**A search among crystals that contain zirconium for a chosen formation energy**

Calculations in VASP with PBEsol give the formation energy of one candidate at a time. The search covers 12 crystals that contain zirconium. The target is −0.51 eV/atom, within 0.10 eV/atom. Each candidate has a known volume per atom. These values come from earlier calculations and are listed below.

| candidate | structure | volume per atom (Å³) |
|---|---|---|
| ZrV9 | P-6m2 | 14.13 |
| ZrHfCo2Ni2Si4 | C222 | 13.19 |
| ZrTiS4 | P-4m2 | 18.81 |
| ZrV2N3 | I4/mmm | 9.84 |
| Sr2ZrTi2SnPb2O12 | I4mm | 13.00 |
| ZrTi2Pb3O9 | P4mm | 13.12 |
| ZrIrP2 | P4/nmm | 15.62 |
| ZrPb | Pnma | 23.85 |
| ZrHfGeSnO8 | Pmmm | 11.78 |
| Zr3Hf3CN5 | P2/m | 11.72 |
| Zr2Au | I4/mmm | 20.50 |
| ZrV2Co2 | I4/mmm | 14.26 |

Among crystals that contain zirconium, a larger volume per atom mostly goes with a higher formation energy. Earlier results show this. We use it to pick the next candidate. We start with ZrPb. The result is −0.15 eV/atom. That is too high. So a crystal with a smaller volume per atom comes next: Zr2Au, whose volume per atom is 20.50 Å³. It gives −0.44 eV/atom. It meets the tolerance. This crystal is the answer, found after two runs.